The search is for one of 11 crystals that contain oxygen with a minimum direct gap of 4.40 eV, give or take 0.10 eV. Each candidate is calculated in turn with HSE06 in VASP.

The table below collects the formation energy of each candidate, taken from earlier calculations.

\begin{tabular}{lrr}
\hline
candidate & structure & formation energy (eV/atom) \\
\hline
LaAuO2 & Pnnm & -2.14 \\
YMgNO & P4/mmm & -2.21 \\
ScTaPb2O6 & P2\_1/c & -2.45 \\
Mg4ZnSnO6 & P-3m1 & -2.17 \\
Ba2MgO3 & P-3m1 & -2.38 \\
Ba4PbO5 & I4/m & -2.27 \\
La2MgTiO6 & R-3 & -3.45 \\
La2MgSiO6 & R-3 & -3.33 \\
Ta2O5 & C2/c & -2.96 \\
Al2CuAgO4 & P-6m2 & -2.15 \\
SrTiO3 & I4/mcm & -3.32 \\
\hline
\end{tabular}

The choice is guided by a pattern seen earlier in crystals that contain oxygen. Those whose formation energy is higher mostly have a smaller minimum direct gap. We start with La2MgSiO6, which comes out at 5.78 eV. The value lies above the target. A crystal with a higher formation energy should help, so ScTaPb2O6 (−2.45 eV/atom) is next, giving 3.66 eV. That is too low, so the next pick has a lower formation energy: Ta2O5, at −2.96 eV/atom. It gives 4.85 eV. The trail ends here without a match. The pattern in the data points to a formation energy somewhere between −2.96 eV/atom and −2.45 eV/atom, but no candidate that is still untested lies in that range. Of the crystals we did try, Ta2O5 came nearest, with 4.85 eV.